The task is to find the pressure at which CaMg2Sb2 (P-3m1) has an elastic constant C13 of 30 GPa, to within 1 GPa. Calculations with PBEsol, run in VASP, are used for this. The setting can take only the values 0, 2, 4, 6 and 8 GPa, and each run uses one of these.

At 0 GPa, the starting point, the result is 23 GPa.
An extreme setting was used first, and the value it produced is below the target. Because no setting lies further out, the search proceeds inward to 4 GPa, which gives 37 GPa.
A straight line through the last two points puts the target near 2.0 GPa. We run at 2 GPa, the nearest available setting, and obtain 30 GPa.
Since this value is within the tolerance, no further run is needed. In total, the search took three runs.